Calculations with PBE in GPAW 26.7.0 are used to determine the biaxial strain in the (0001) plane at which the minimum direct gap of NaLiS2 (P6_3/mmc) equals 0.99 eV, within a tolerance of 0.01 eV. Only the settings 0, +0.75, +1.5 and +2.25 % can be used in the calculations.

Starting at 0 %, the value comes out as 0.89 eV.

An extreme setting was tried first. Its result falls short of the target, which leaves settings on one side only. Next: +1.5 %, with 0.99 eV.

This result lies within the tolerance of the target, and the search ends here.